This search targets a density of 5.145 g/cm³, within 0.010 g/cm³, for AlGa3Sb4 (Cm). The variable is the biaxial strain in the (001) plane, and PBEsol calculations in VASP supply each value. Only the settings -1.2, 0, +1.2 and +2.4 % enter the calculations, so the answer must come from among them.

The first run, at 0 %, gives 5.221 g/cm³. The value so far is too high. Since stretching a crystal usually lowers its density, the search moves to +2.4 %, which gives 5.070 g/cm³. A linear estimate places the target at about +1.2 %. Taking the nearest available setting, +1.2 %, we obtain 5.145 g/cm³. With this result inside the tolerance, the search concludes.

The following table collects each run in turn, from first to last.

```
strain (%)	density (g/cm³)
0	5.221
2.4	5.070
1.2	5.145
```